The aim is to find a crystal among 15 crystals that contain indium whose formation energy is −0.5725 eV/atom, accurate to 0.0600 eV/atom. Candidates are run one at a time with PBEsol in Quantum ESPRESSO.

Below, each candidate is listed with its known mean atomic mass.

| candidate | mean atomic mass (u) |
|---|---|
| In2GeSnO6 (R3) | 51.70 |
| LiIn2AgTe4 (I-4) | 106.86 |
| InAlN2 (C2) | 42.45 |
| AlInB2N4 (R3m) | 27.43 |
| In2CdO4 (spinel) | 58.01 |
| AlGaInSb3 (P3m1) | 96.13 |
| GaInTe2 (Pmn2_1) | 109.94 |
| GaInAsN (Pmm2) | 68.37 |
| In5As2P3 (R3m) | 81.69 |
| ScIn3Si4O14 (C2) | 32.99 |
| AlIn7AsN7 (Pm) | 62.73 |
| GaIn3N4 (P6_3mc) | 58.78 |
| Al4InAs3P2 (R3m) | 50.95 |
| GaInTeSe (P4mm) | 97.78 |
| Al5In3N8 (P3m1) | 36.96 |

The choice is guided by earlier results for crystals that contain indium, in which candidates with a higher mean atomic mass mostly have a higher formation energy.

We start with GaInTeSe, which gives −0.0897 eV/atom. Too high, then, so we look for a lower mean atomic mass and pick In5As2P3 (81.69 u). The result is −0.1971 eV/atom. Since the value is too high, a crystal with a lower mean atomic mass comes next. That is AlIn7AsN7, at 62.73 u, and it yields −0.0806 eV/atom. Against the rule of thumb, AlIn7AsN7 ends up further from the target. The mean atomic mass is therefore only part of the picture, and the search continues. Since the value is too high, a crystal with a lower mean atomic mass comes next. That is InAlN2, at 42.45 u, and it yields −0.5653 eV/atom. This is the crystal in question, found after four runs.